Search of crystals of space group P3m1 by maximum zone-centre phonon frequency without LO shift

Task: among 11 crystals of space group P3m1, find one with a maximum zone-centre phonon frequency without LO shift of 317.99 cm⁻¹, within 20.00 cm⁻¹. Each candidate is calculated in turn with MACE-MPA-0 in MACE. Earlier calculations give the mean nearest-neighbour distance of each candidate. The table lists them.

| candidate | mean nearest-neighbour distance (Å) |
|---|---|
| Ta4SnPbC4 | 2.172 |
| TiNbVN3 | 2.094 |
| Al3NiIrRu | 2.548 |
| VAlC2 | 1.934 |
| TiSi2SnC2 | 2.071 |
| Sn3CO8 | 1.688 |
| CoNi2Pt3Si3 | 2.325 |
| AlNiCu2 | 2.490 |
| V3Re7 | 2.701 |
| Ta3Nb4VC4 | 2.173 |
| Al2GaInN4 | 1.941 |

For crystals of space group P3m1, those with a larger mean nearest-neighbour distance mostly have a lower maximum zone-centre phonon frequency without LO shift. This guides the choice.

The calculation for Ta3Nb4VC4 comes first. It gives a maximum zone-centre phonon frequency without LO shift of 607.24 cm⁻¹. Too high. Next is AlNiCu2, whose mean nearest-neighbour distance is larger (2.490 Å). The result is 315.22 cm⁻¹. This is the crystal we were looking for.